The task is to find, among 8 crystals of space group Pmc2_1, a crystal with a density of 3.520 g/cm³ give or take 0.060 g/cm³. We work through the candidates one by one, using rigid-ion Morse in LAMMPS. The mean atomic mass of the candidates is already available and is listed here.

| candidate | mean atomic mass (u) |
|---|---|
| Mg3CoSi2O8 | 22.57 |
| MnZnO2 | 38.08 |
| ZrSiO4 | 30.55 |
| MgZnO2 | 30.42 |
| Mg3ZnSi2O8 | 23.03 |
| MgZnSn2O6 | 42.31 |
| MgCoO2 | 28.81 |
| SrSc2ZrO6 | 36.48 |

Earlier results for crystals of space group Pmc2_1 show that those with a higher mean atomic mass mostly have a higher density as well. We use this to guide the choice among the candidates.

Our first calculation is for SrSc2ZrO6, with a result of 4.947 g/cm³. The result is above the target. We therefore move to a lower mean atomic mass and try MgCoO2 (28.81 u), which gives 3.980 g/cm³. From a straight line through the previous two results, the target should sit at a mean atomic mass near 25.16 u. The best match left is Mg3ZnSi2O8, whose mean atomic mass is 23.03 u, and it gives 3.649 g/cm³. We are too high, which points to a crystal with a lower mean atomic mass. With 22.57 u, Mg3CoSi2O8 fits, and it gives 3.538 g/cm³. This is the crystal that meets the target, found after four runs.